### Which of the crystals that contain aluminium reaches the wanted minimum optical phonon frequency?

Among 9 crystals that contain aluminium, we look for a minimum optical phonon frequency of 36 cm⁻¹ within 5 cm⁻¹, running r2SCAN calculations in the unnamed plane-wave code for one candidate at a time. We already know the mean atomic mass of all candidates, as the following table shows.

| candidate | mean atomic mass (u) |
|---|---|
| Sc2AlGaO6 (R3) | 28.3 |
| AlGaIn4P6 (P3m1) | 61.8 |
| AlIn2Sb2As (P3m1) | 95.8 |
| Al5SbAsP3 (R3m) | 42.5 |
| TiTaAl6 (P4/mmm) | 48.8 |
| TiAl2Rh (P4/mmm) | 51.2 |
| AlGa2In2P5 (I-4m2) | 55.1 |
| AlGaInSb3 (Imm2) | 96.1 |
| AlIn (R-3m) | 70.9 |

For crystals that contain aluminium, earlier results show that the minimum optical phonon frequency mostly falls as the mean atomic mass rises, with a higher mean atomic mass giving a lower minimum optical phonon frequency. This steers the search.

The search begins with Al5SbAsP3. Its minimum optical phonon frequency is 52 cm⁻¹. The result is too high, so we move to a crystal with a higher mean atomic mass: TiAl2Rh, with 51.2 u. It gives 151 cm⁻¹. Against the rule of thumb, TiAl2Rh takes us further from the target. The mean atomic mass is clearly not all that counts, and we go on. To bring the value down, we take AlIn2Sb2As, a crystal with a higher mean atomic mass of 95.8 u. The result is 34 cm⁻¹. This is the crystal in question, and the search ends after three runs.